A crystal with an elastic constant C33 of 250.39 GPa, within 10.00 GPa, was sought among 9 crystals of space group P-3m1. The elastic constant C33 was calculated for one candidate after another with SevenNet-l3i5 in SevenNet. Earlier calculations have already provided the mean nearest-neighbour distance of every candidate. These values are listed here:

```
candidate   mean nearest-neighbour distance (Å)
MgCu2SiO4                                 1.880
ZnCoTe2                                   2.668
Sc2GaInO6                                 2.088
CdCu2SiO4                                 1.914
HgSnPb4S6                                 2.928
AlGa3Cu4O8                                1.901
Sr3HfTi2O9                                2.140
Ba2SrNb3O9                                2.234
MnPd9Pt2                                  2.780
```

Among crystals of space group P-3m1, earlier results indicate that the elastic constant C33 is mostly lower where the mean nearest-neighbour distance is larger. This served as a guide in the search.

1. The first candidate taken was ZnCoTe2, and its elastic constant C33 came out as 80.11 GPa.
2. Too low, so the search moved to a smaller mean nearest-neighbour distance, choosing Sc2GaInO6 at 2.088 Å. It gave 247.46 GPa.

This crystal is therefore the one that was looked for, and the search was ended there.